**The biaxial strain in the (001) plane needed for a target mean nearest-neighbour distance in Hf2NbVC4 (Pmmm)**

Goal: find the biaxial strain in the (001) plane that brings the mean nearest-neighbour distance of Hf2NbVC4 (Pmmm) to 2.2163 Å, give or take 0.0030 Å. Method: r2SCAN, code: VASP. Runs are possible only at -3, -2, -1 and 0 %.

Starting point: −3 %, which gives 2.1724 Å. The value so far is too low. Since stretching a crystal usually moves its atoms apart, the next setting to try is −2 %, which gives 2.1947 Å. Drawing a straight line through the last two points puts the target near −1.0 %. So we go to −1 %, which gives 2.2143 Å. This is within the tolerance, and the search is complete after three runs.